### Na3ClO (Pm-3m): band gap against biaxial strain in the (111) plane

At which biaxial strain in the (111) plane does Na3ClO (Pm-3m) have a band gap of 4.04 eV, within 0.01 eV? To be answered by G0W0@PBEsol calculations in VASP. Structures relaxed beforehand with PBEsol. Runs are available only at -2, -1, 0, +1 and +2 %.

At 0 %: 4.13 eV. Above target, direction unknown from one point. Second run at +2 % gives 3.96 eV.

From a linear fit to the last two runs, target near +1.1 %. Closest setting +1 % gives 4.04 eV. The result is close enough to 4.04 eV. Search ends.